Calculations with HSE06@PBE in GPAW were used to determine the strain along [0001] under uniaxial stress at which the band gap of ZnCO3 (R-3c) reaches 5.84 eV, within 0.01 eV. The geometries were taken from an earlier relaxation with PBEsol. No settings other than -3.6, -2.4, -1.2 and 0 % were considered in the calculations.

At -1.2 %, the first run yields 5.88 eV. The value is too high. Since one run does not show which way to go, a second run is made at 0 %. It gives 5.84 eV. This meets the target: at 0 %, 5.84 eV is obtained. In total, two runs were made.